### The search for a given longitudinal speed of sound among crystals of space group P4/mmm

The aim is to identify which of 9 crystals of space group P4/mmm has a longitudinal speed of sound of 5.692 km/s, to within 0.100 km/s. The longitudinal speed of sound is calculated with PBE in CP2K 2026.2, one candidate at a time. The following table lists the mean nearest-neighbour distance of the candidates, taken from earlier calculations.

| candidate | mean nearest-neighbour distance (Å) |
|---|---|
| BaZrSeO2 | 2.45 |
| CsPbI2Cl | 3.31 |
| CaZrSeO2 | 2.38 |
| PdRu | 2.71 |
| SrZrSeO2 | 2.41 |
| Na2BrCl | 2.95 |
| HfTiCN | 2.21 |
| NbAlC2 | 2.19 |
| TaNbCN | 2.21 |

As earlier results for crystals of space group P4/mmm show, those with a larger mean nearest-neighbour distance mostly have a lower longitudinal speed of sound, and this relationship informs the order in which candidates are examined.

1. Starting with SrZrSeO2, the calculated longitudinal speed of sound is 6.017 km/s.
2. Since the result exceeds the target, the next candidate is chosen with a larger mean nearest-neighbour distance. This is PdRu, with a mean nearest-neighbour distance of 2.71 Å, and its calculation yields 5.721 km/s.

As this value is within the tolerance of the target, the search is concluded, and this crystal is the one sought.